We want to find the thickness of a film with (100) faces that brings the surface energy of ScAu2 (I4/mmm) to 1.390 J/m², with a tolerance of 0.005 J/m², using MACE-MPA-0 calculations in MACE. We are restricted to the settings 3.5, 5.3, 7 and 8.8 Å, and no other runs can be performed.

Our first run is made at 5.3 Å, and it gives 1.359 J/m².

The value is below the target. Since one run alone does not show the direction, we try 3.5 Å next and obtain 1.229 J/m².

The last step went the wrong way, so we try 8.8 Å, on the other side. This gives 1.388 J/m².

The result lies within the tolerance, and the search for 1.390 J/m² is complete after three runs.

All of the runs described above appear in the following table, kept in their original order.

```
thickness (Å)	surface energy (J/m²)
5.3	1.359
3.5	1.229
8.8	1.388
```